At which strain along [0001] under uniaxial stress does the uniaxial stress of In3B3AsP5 (P3m1) come to 4.17 GPa, within 0.40 GPa? This was determined from PBE calculations in VASP. It should be kept in mind that calculations are possible at -2, -1, +1 and +2 % and at no other settings.

A first calculation was made at −2 %, giving −4.54 GPa. The value so far is too low. Since more stretching needs more tensile stress, the next run uses +1 %, which gives 2.08 GPa.

A straight line through the last two runs reaches the target at about +1.9 %. The nearest available setting is +2 %, which gives 4.01 GPa. The result is close enough to the target of 4.17 GPa, and three runs were needed in total.

For reference, the complete set of runs is given below, in the order in which they were performed.

\begin{tabular}{lr}
\hline
strain (\%) & uniaxial stress (GPa) \\
\hline
-2 & -4.54 \\
1 & 2.08 \\
2 & 4.01 \\
\hline
\end{tabular}